Among 16 crystals that contain ruthenium, one with a volume per atom of 15.2 Å³ within 0.2 Å³ is sought. mBEEF calculations in VASP, one candidate at a time.

Known mean atomic mass of each candidate:

```
candidate          mean atomic mass (u)
TaCo2Ru (P4/mmm)                  99.97
HfTlIrRu (F-43m)                 169.04
V3Ru (Cmcm)                       63.47
HfInIrRu (F-43m)                 146.65
Ta3Ru (Cmcm)                     160.98
Sr2ZrRuO6 (I4/m)                  46.35
Al4Ni3Ru (P4/mmm)                 48.13
AgRu (CsCl type)                 104.47
RuO2 (rutile)                     44.36
RuWO4 (I4_1md)                    58.15
Ta4CrRu3N4 (I4mm)                 94.59
NbCo2Ru (P4/mmm)                  77.96
Al2Ru3Mo3 (R32)                   80.63
VRu (CsCl type)                   76.01
Al3NiRu2 (P4/mmm)                 56.96
AlRu3Mo2 (P4/mmm)                 87.02
```

In earlier results for crystals that contain ruthenium, mean atomic masses and volumes per atom mostly rise together: a higher mean atomic mass usually means a larger volume per atom. This guides the choice.

1. Starting with Ta4CrRu3N4: volume per atom 11.5 Å³.
2. Below the target, so a higher mean atomic mass is tried next. HfTlIrRu, at 169.04 u, gives 16.6 Å³.
3. Linear estimate for mean atomic mass: about 148.60 u. Next HfInIrRu, the nearest remaining at 146.65 u: 16.2 Å³.
4. The result is too high, which points to a lower mean atomic mass. The next candidate is therefore AgRu, with a mean atomic mass of 104.47 u, and it gives 15.1 Å³.

This crystal is the one looked for, and the search ends here.